The target is a change in volume per atom of 3.08 %, within 0.20 %, among 15 sulfur-doped crystals. We evaluate the candidates singly with PBEsol in the unnamed code.

The following table collects the distance to the site's neighbours of the candidates, taken from earlier calculations.

| candidate | crystal structure | defect | mean distance to neighbours (Å) |
|---|---|---|---|
| AuSnSb | P2_13 | S-doped, cell of 24 atoms | 2.6473 |
| Sr2Hf3O8 | C2/m | S-doped, cell of 26 atoms | 2.5023 |
| SrPdP | P6_3/mmc | S-doped, cell of 24 atoms | 2.4011 |
| Cs3Rb3IBr2Cl3 | Cmm2 | S-doped, cell of 36 atoms | 3.8134 |
| NaLiAsPN4 | I-4 | S-doped, cell of 32 atoms | 2.1576 |
| Ba2LaNbO6 | C2/m | S-doped, cell of 40 atoms | 2.4777 |
| BaTiO3 | Amm2 | S-doped, cell of 40 atoms | 2.3101 |
| Ti5Se4 | I4/m | S-doped, cell of 27 atoms | 2.4877 |
| AlInAsP | R3m | S-doped, +3% biaxial strain in the (0001) plane, cell of 28 atoms | 2.5974 |
| Ba3SnO | Pm-3m | S-doped, cell of 40 atoms | 2.9177 |
| Al4Ga4As5P3 | Pm | S-doped, cell of 32 atoms | 2.4486 |
| IrSb3 | Im-3 | S-doped, cell of 32 atoms | 2.6898 |
| KNbO3 | P4mm | S-doped, cell of 40 atoms | 2.3274 |
| SiGe | zinc blende | S-doped, cell of 54 atoms | 2.4472 |
| Cs3RbI2Br2 | R-3m | S-doped, cell of 32 atoms | 3.6177 |

Earlier work on sulfur-doped crystals shows the change in volume per atom mostly falling as the distance to the site's neighbours rises, so candidates with a larger distance to the site's neighbours are expected to have a smaller change in volume per atom.

1. Our first calculation, on S-doped AuSnSb, returns -1.30 %.
2. The value falls short, so we move to S-doped NaLiAsPN4, with a smaller distance to the site's neighbours of 2.1576 Å. It returns 4.59 %.
3. A linear estimate from the last two results suggests a distance to the site's neighbours of about 2.2831 Å. Among those left, S-doped BaTiO3 is nearest, at 2.3101 Å. Its result is 3.91 %.
4. A linear estimate from the last two results suggests a distance to the site's neighbours of about 2.4962 Å. Among those left, S-doped Sr2Hf3O8 is closest with 2.5023 Å. Its result is 2.70 %.
5. From a linear estimate, the target lies at a distance to the site's neighbours of about 2.4419 Å. Among the candidates left, S-doped SiGe is closest with 2.4472 Å, giving -0.16 %.
6. Contrary to the rule of thumb, S-doped SiGe takes the value further from the target. The distance to the site's neighbours alone does not decide the outcome, and we continue. Since the value lies below the target, we choose a smaller distance to the site's neighbours and calculate S-doped KNbO3 (2.3274 Å), which gives 3.15 %.

This crystal is the one the search looks for, so it ends here.